### Choosing the biaxial strain in the (001) plane for a target density in SiC7 (P-43m)

We want to know at what biaxial strain in the (001) plane the density of SiC7 (P-43m) comes to 3.268 g/cm³, give or take 0.006 g/cm³. To find out, we run PBE in SIESTA 5.4.2. Calculations are limited to this set: 0, +0.8, +1.6 and +2.4 %.

Our starting point is 0 %, with a result of 3.312 g/cm³. It helps to remember that stretching a crystal usually lowers its density. Our value is too high, so +1.6 % is the next setting on the right side, and it gives 3.228 g/cm³.

From the last two runs, a linear estimate puts the target at roughly +0.84 %. We run at +0.8 %, as close as we can get, and obtain 3.269 g/cm³. That falls within the tolerance, so the search is finished.